The mean nearest-neighbour distance of Zr4TeO7 (Pmm2) should come to 2.102 Å, within 0.001 Å. The question is which strain along [010] under uniaxial stress achieves this. Runs with PET-OMAD-S in UPET are used to find out. Only -2.4, -1.2, 0, +1.2 and +2.4 % can be used. Other settings are not available for runs.

First run: at 0 %, the value is 2.107 Å.

So far the result is too high. Since stretching a crystal usually moves its atoms apart, the search moves to -2.4 %. That run gives 2.099 Å.

The last two runs define a straight line. It meets the target near -1.5 %. The run is made at -1.2 %, the nearest setting, and gives 2.102 Å.

This is within the tolerance. The search ends.